The thickness of a film with (0001) faces at which the net spin moment per atom of Co (hcp) reaches 1.716 μB, within 0.005 μB, was determined by calculations with PBE in FLEUR. Before these calculations, the structures were relaxed with PBEsol. Only 5.9, 9.9, 13.9 and 17.8 Å are available as settings for these runs.

First, a run at 17.8 Å was made, giving 1.616 μB.

Since the first run already used an extreme setting and its value came out too low, the search could only continue in one direction. The next run was made at 9.9 Å, which gave 1.659 μB.

Going further in the same direction, a run at 5.9 Å was made, giving 1.716 μB.

With this result the target of 1.716 μB is reached within the tolerance, and the search was ended after three runs.